# Search among crystals that contain tin for a target minimum direct gap

Target: a minimum direct gap of 0.5 eV, within 0.1 eV. Candidates: 10 crystals that contain tin. Each is calculated with HSE06 in VASP 6.6.1, one at a time. The crystal structures were relaxed beforehand with r2SCAN+rVV10. The mean atomic mass of each candidate is already known. It is listed below.

```
candidate,mean atomic mass (u)
GeSnO4 (P-3m1),42.56
ZnSn4S5 (I4/mmm),70.05
Sn8TeSe7 (Cm),101.88
Sn8TeS7 (Cm),81.36
HfSn2Se3S3 (Cm),83.22
Sn3Sb6Te11Se (Cm),122.35
SnS2 (P6_3mc),60.94
PtSnSe4 (C2/m),104.95
MgCdSn2O4 (P4mm),54.77
Sn8TeO7 (Cm),74.33
```

Earlier data on crystals that contain tin show a trend. A higher mean atomic mass mostly comes with a smaller minimum direct gap. We start with GeSnO4, which gives 3.8 eV. The result exceeds the target. We move to Sn3Sb6Te11Se, with a higher mean atomic mass of 122.35 u, and get 0.5 eV. That is within the tolerance, so this crystal is the one sought. The search took two runs.